Among 13 crystals of space group R3m, one with a shear modulus of 58.93 GPa, within 3.00 GPa, was searched for by calculating candidates one by one with MACE-MPA-0 in MACE. Values of the volume per atom from earlier calculations are available for all candidates and are collected in the table below.

```
candidate	volume per atom (Å³)
Ti2Pt2SiGe	17.5
TaNbV3Mn	14.8
Ga2In3Sb4As	32.4
Ti2TaNbCo8	12.6
Si9Sn5	25.4
Al4SbAs2P	23.9
Co2Ni2IrSi10	13.6
AlCuTe2	28.2
CoNi3Pd4	13.4
In7As6P	29.2
TiSiC2	11.8
Li4InAu2Sn	17.4
TaNi3CuW	12.7
```

Among crystals of space group R3m, a larger volume per atom has mostly gone with a lower shear modulus in earlier results. The search was guided by this relation.

For TaNbV3Mn, the first candidate, the calculated shear modulus is 86.65 GPa. Next, Al4SbAs2P was chosen for its larger volume per atom of 23.9 Å³, since the previous value was too high. It yields 33.13 GPa. Following the linear estimate of about 19.5 Å³ for the volume per atom, the next candidate was Ti2Pt2SiGe (17.5 Å³), which yields 57.37 GPa. This crystal is therefore the one sought, and the search ended after three runs.